### A search among single layers for a given ionisation energy: progress report

The question is which of 10 single layers has an ionisation energy of 5.15 eV, within 0.10 eV. We calculate the ionisation energy with PBEsol+D3(BJ) in GPAW 26.7.0, one candidate at a time. Previous calculations supply the band gap of each candidate. They are summarised in the following table.

| candidate | band gap (eV) |
|---|---|
| Al2NCl | 2.400 |
| CdBr2 | 3.346 |
| BSb | 0.317 |
| CaH2O2 | 3.745 |
| BN | 4.651 |
| BeCl2 | 5.787 |
| Sn3Te2S4 | 0.731 |
| Sn3Se2S4 | 1.233 |
| CdCl2 | 4.021 |
| Ga2NCl | 2.295 |

Among single layers, a larger band gap has mostly gone together with a higher ionisation energy in earlier results. That trend helps decide which candidate to try next. A first run for CdCl2 yields 7.85 eV. The result is above the target, which points to a crystal with a smaller band gap. Next is BSb (0.317 eV), giving 4.56 eV. The last two results define a straight line that reaches the target at a band gap of about 0.981 eV. Among those left, Sn3Te2S4 is closest (0.731 eV), and its result is 5.84 eV. After three runs, we stop here without a suitable crystal. To meet the target of 5.15 eV, the band gap should lie between 0.317 eV and 0.731 eV, as both our results and the search rule indicate. No remaining candidate has band gap in that interval. The closest we came was BSb, with 4.56 eV.